Aim: among 11 crystals of space group R3m, find one with a band gap of 3.979 eV, within 0.100 eV. Candidates are calculated one by one with GLLB-SC in GPAW 26.7.0. All structures had been relaxed with PBE prior to the calculations.

Listed below, the mean atomic mass of every candidate, known beforehand.

| candidate | mean atomic mass (u) |
|---|---|
| BaMgTeS | 80 |
| ZnPbS2 | 84 |
| Mg2SeS | 40 |
| KNbO3 | 36 |
| LiNbO3 | 30 |
| Tl3SbTe3 | 160 |
| ZrSiC2 | 36 |
| TiSnPb2O6 | 68 |
| NaNbO3 | 33 |
| CaBi2O4 | 75 |
| CdPbTe2 | 144 |

Earlier results for crystals of space group R3m show that a higher mean atomic mass mostly goes with a smaller band gap. This guides the choice of the next candidate.

Run 1: CaBi2O4. Result 3.161 eV.

Since the value is below the target, Mg2SeS follows, with its lower mean atomic mass of 40 u. It gives 5.090 eV.

From a linear estimate the target lies at a mean atomic mass of about 60 u. TiSnPb2O6, with 68 u, comes nearest of those left and gives 4.219 eV.

Search ended without a match after three runs. From the results so far and the search rule, the wanted crystal should have a mean atomic mass between 68 u and 75 u, but no untried candidate falls in that range. Closest result: TiSnPb2O6, at 4.219 eV.